**Adjustment of pressure to a target lattice parameter a in CdAg (CsCl type)**

The question is at which pressure the lattice parameter a of CdAg (CsCl type) reaches 3.2778 Å, within 0.0030 Å. It is answered by calculations with PBEsol in VASP 6.6.1. At settings other than 0, 1.5, 3 and 6 GPa, no runs could be done.

The first run, at 0 GPa, gives 3.3100 Å. The current result is too high, and pressure usually shortens the lattice parameters. This fixes the side on which the next setting is chosen. At 1.5 GPa the calculation gives 3.2936 Å. Drawing a straight line through the two most recent results gives an estimate of about 2.9 GPa. At the nearest available setting, 3 GPa, the value is 3.2786 Å. This lies within the tolerance, and the search ends after three runs.